### Finding the pressure at which TiTaMoC3 (P3m1) has the desired mean nearest-neighbour distance

The aim is to find the pressure at which the mean nearest-neighbour distance of TiTaMoC3 (P3m1) comes to 2.162 Å, within 0.002 Å. Calculations with PET-OMat-S in UPET are used for this. The runs are restricted to the settings 0, 4, 8, 12 and 16 GPa. Intermediate values cannot be computed.

A first run is made at 0 GPa. It gives 2.190 Å. It is known that pressure usually brings the atoms closer together. With the current value too high, this points to 8 GPa as the next setting, which gives 2.171 Å. A straight line through the last two runs reaches the target at about 11.8 GPa. The nearest setting available is 12 GPa, which gives 2.162 Å. This value meets the tolerance, and no further runs are needed.